We search 15 cadmium-doped crystals for a change in volume per atom of 3.35 %, allowing 0.20 %. The change in volume per atom of each candidate is computed separately with r2SCAN in the unnamed plane-wave code.

The table lists the distance to the site's neighbours for each candidate, taken from earlier calculations.

| candidate | crystal structure | defect | mean distance to neighbours (Å) |
|---|---|---|---|
| GaPt5P | P4/mmm | Cd-doped, cell of 28 atoms | 2.843 |
| NbAu3Te4 | P-43m | Cd-doped, cell of 32 atoms | 2.797 |
| AlAgO2 | Pna2_1 | Cd-doped, cell of 32 atoms | 2.152 |
| ScAl2GaN4 | Pm | Cd-doped, cell of 32 atoms | 2.180 |
| TiAl2O5 | Cmcm | Cd-doped, cell of 48 atoms | 2.177 |
| Ag6Au7 | R-3m | Cd-doped, cell of 52 atoms | 3.243 |
| In2Ag2Se3S | C2 | Cd-doped, cell of 32 atoms | 2.614 |
| TlBiTe2 | R-3m | Cd-doped, cell of 28 atoms | 3.242 |
| BaIn9Ir2 | P6/mmm | Cd-doped, cell of 24 atoms | 3.155 |
| InGaZnO4 | R3m | Cd-doped, cell of 28 atoms | 2.131 |
| Cu2AgPS4 | I-42m | Cd-doped, cell of 32 atoms | 2.527 |
| Ag5HgSn2 | Pm | Cd-doped, cell of 32 atoms | 2.993 |
| BaAl2O4 | P6_322 | Cd-doped, cell of 42 atoms | 2.092 |
| TiV3Al2C2 | P3m1 | Cd-doped, cell of 32 atoms | 2.867 |
| Mg6AlSn | P-6m2 | Cd-doped, cell of 24 atoms | 3.113 |

The choice is guided by earlier results for cadmium-doped crystals: where the distance to the site's neighbours is larger, the change in volume per atom is mostly smaller.

The first candidate is Cd-doped NbAu3Te4, and its change in volume per atom comes out as 2.06 %.

To raise the value, the next candidate has a smaller distance to the site's neighbours. This is Cd-doped Cu2AgPS4 at 2.527 Å, giving 3.34 %.

This is within the tolerance, so this crystal is the one sought.